## Co2Ni3Pd2Pt (Pmm2): finding the shear strain between [001] and [100] that gives the wanted mean nearest-neighbour distance

Target: a mean nearest-neighbour distance of 2.5339 Å for Co2Ni3Pd2Pt (Pmm2), within 0.0020 Å. To get there, the shear strain between [001] and [100] is changed and each run is calculated in LAMMPS with EAM. Runs can be done only at 0, +1.5, +3 and +4.5 %.

First run at +3 %: 2.5187 Å. The value is below the target. To learn the direction, 0 % is tried next and gives 2.5468 Å. A straight line through the last two runs reaches the target at about +1.4 %. The nearest available setting is +1.5 %, which gives 2.5340 Å. Close enough to 2.5339 Å. Stopped after three runs.

All runs described above are listed below in the order they were made.

| strain (%) | mean nearest-neighbour distance (Å) |
|---|---|
| 3 | 2.5187 |
| 0 | 2.5468 |
| 1.5 | 2.5340 |